**A target volume per atom among crystals that contain vanadium**

This part records a search among 14 crystals that contain vanadium for a volume per atom of 9.74 Å³, within 0.30 Å³. Each candidate was calculated on its own with PBE in VASP. For all candidates the mean atomic mass was known beforehand, as listed here.

| candidate | structure | mean atomic mass (u) |
|---|---|---|
| VCrO4 | Cmmm | 27.8 |
| V2Co9W | R3m | 68.0 |
| Li2V3MnO8 | R3m | 25.0 |
| V3Pd2RuAs3 | Cm | 76.8 |
| VAlSb | P3_112 | 66.6 |
| VRe3P4 | Pmm2 | 91.7 |
| Dy3V4Ni9C2 | P6/mmm | 69.1 |
| Nb3VO8 | Cmmm | 38.1 |
| Ta2V2Ni2B | I-4m2 | 84.6 |
| V2MnSnC | P4/mmm | 57.5 |
| HoV4B | P6/mmm | 63.3 |
| CsVAs2Te7 | C2 | 111.5 |
| HfNbVO6 | Cm | 46.5 |
| VPdSi | P-62m | 61.8 |

Earlier results show that, among crystals that contain vanadium, a higher mean atomic mass mostly goes with a larger volume per atom. This guided which candidate I tried next.

I calculated VRe3P4 first. The result was 14.01 Å³. That is too high, so I moved to a crystal with a lower mean atomic mass: Ta2V2Ni2B, at 84.6 u. It gave 13.24 Å³. A linear estimate from the last two results points to a mean atomic mass of about 52.3 u. Among those left, V2MnSnC with 57.5 u comes closest, and its result was 13.21 Å³. The value lies above the target, so I went on to HfNbVO6, whose mean atomic mass is lower (46.5 u). It gave 12.52 Å³. Since the result was too high, the next candidate needed a lower mean atomic mass. I chose Nb3VO8, with 38.1 u, and got 11.62 Å³. The result was above the target, so the next run was VCrO4, with its lower mean atomic mass of 27.8 u. It gave 9.83 Å³. That matches the target of 9.74 Å³ within the tolerance, which makes this crystal the one sought. The search took six runs.